Goal: among 8 films with (001) faces, find one with a net spin moment per atom of 0.77 μB (tolerance 0.01 μB). Each candidate is calculated separately in GPAW 26.7.0 at the PW91 level. Structures used here were first relaxed at the PBE level.

Each candidate already has a calculated density of states near the Fermi level. These are:

```
candidate        crystal structure                     film  DOS within 0.2 eV of the Fermi level (states/eV per atom)
FeMo2(001)                       –  13 Å, Mo at the surface                                                      0.918
FeB(001)                         –    7 Å, B at the surface                                                      0.812
MnSi(001)                    P2_13                    9.0 Å                                                      0.545
FeReMo(001)                      –  13 Å, Re at the surface                                                      1.010
CoNiPt(001)                      –  13 Å, Pt at the surface                                                      1.243
Ni2Cu3(001)                      –  13 Å, Ni at the surface                                                      1.037
Co(001)                        fcc                    8.8 Å                                                      1.177
Co2Ni2AuPt(001)                  –  13 Å, Au at the surface                                                      1.294
```

Choice of candidate uses a trend from earlier results: among films with (001) faces, those with a higher density of states near the Fermi level mostly have a larger net spin moment per atom.

1. Starting with CoNiPt(001), the net spin moment per atom comes out at 0.98 μB.
2. The result is above target. Next comes Co(001), whose density of states near the Fermi level is lower at 1.177 states/eV per atom, and it gives 1.72 μB.
3. The result for Co(001) moved away from the target, against the rule of thumb. So the density of states near the Fermi level is not all that counts. To bring the value down, MnSi(001) is chosen (density of states near the Fermi level 0.545 states/eV per atom, lower). Result: 0.77 μB.

Match found. The search ends with this crystal.